### Search of films with (11-20) faces for a crystal of given surface energy

Question: which of 8 films with (11-20) faces reaches a surface energy of 0.79 J/m², within 0.03 J/m²? I compute candidates one by one using PET-MAD-S 1.6 in UPET 0.3.1. Earlier calculations give the mean nearest-neighbour distance of each candidate:

```
candidate           crystal structure    film  mean nearest-neighbour distance (Å)
SiPbC2(11-20)                     R3m  10.2 Å                                 1.95
Ag2F(11-20)                 CdI2 type   6.1 Å                                 2.42
Al3Ga2Sb4As(11-20)                R3m   4.3 Å                                 2.55
La2Au2SnAs(11-20)               P-6m2   7.0 Å                                 2.82
Nb3VC2N2(11-20)                 P-6m2   7.3 Å                                 2.05
Ga3SbAs2(11-20)                  P3m1  10.4 Å                                 2.48
LiNbO3(11-20)                     R3c   7.7 Å                                 1.87
In2SbP(11-20)                    P3m1   8.9 Å                                 2.60
```

Within films with (11-20) faces, earlier results link a larger mean nearest-neighbour distance to a lower surface energy in most cases. I let this steer the search. Starting with In2SbP(11-20), I obtain 0.40 J/m². The result is below the target. Next is Ag2F(11-20), whose mean nearest-neighbour distance is smaller at 2.42 Å. It gives 0.78 J/m². This crystal fits the requirement. Search complete.